For HfS2 (CdI2 type), I need the pressure that brings the band gap to 1.04 eV, within 0.05 eV. The runs use PBE+D3(BJ) in the unnamed code. Runs are possible at -1, 0, 0.7, 1.5, 3, 5, 7.5 and 10 GPa only.

I begin with 0 GPa and get 0.85 eV. That is below the target. I cannot yet tell the direction, so I run 0.7 GPa as well. Result: 0.74 eV.

A straight line through the last two runs reaches the target at about -1.21 GPa. The nearest setting available is -1 GPa, which gives 1.03 eV. This is close enough to 1.04 eV. The search ends after three runs.

All runs described above are listed below in the order I made them.

```
pressure (GPa)  band gap (eV)
0                        0.85
0.7                      0.74
-1                       1.03
```